Which of these 13 crystals that contain silicon has a density of 7.66 g/cm³, within 0.20 g/cm³? We find out by calculating density for one candidate after another with PET-OMat-S in UPET 0.3.1.

We start from the mean atomic mass of each candidate, which is already known:

```
candidate     structure  mean atomic mass (u)
VSi2SnC2           P3m1                    42
Ni5Ru3Si2Ge2       P3m1                    67
CoPd3Si4             Pm                    61
PdPtSiGe           P4mm                   101
CoAuSi2          Pmn2_1                    78
EuSiN2             P3m1                    52
Cu3Si             Fm-3m                    55
Hf2RuSiN4          Pmmm                    68
ZnFeCoSi          F-43m                    52
NbAlSi2O8         I-4m2                    25
Si4Ge5Pb             Cm                    68
TaV2SiC2           P3m1                    56
TiTaSiGe           Pmmn                    82
```

So to pick the next candidate, we lean on what earlier results show for crystals that contain silicon: those with a higher mean atomic mass mostly have a higher density.

Starting with TaV2SiC2, the result is 8.11 g/cm³. Since the result is above the target, we pick EuSiN2 with its lower mean atomic mass of 52 u. That gives 6.09 g/cm³. This is too low. A crystal with a higher mean atomic mass is next. This is Cu3Si, with a mean atomic mass of 55 u. It gives 7.54 g/cm³. That matches the target of 7.66 g/cm³ within the tolerance, so this crystal is the one we wanted.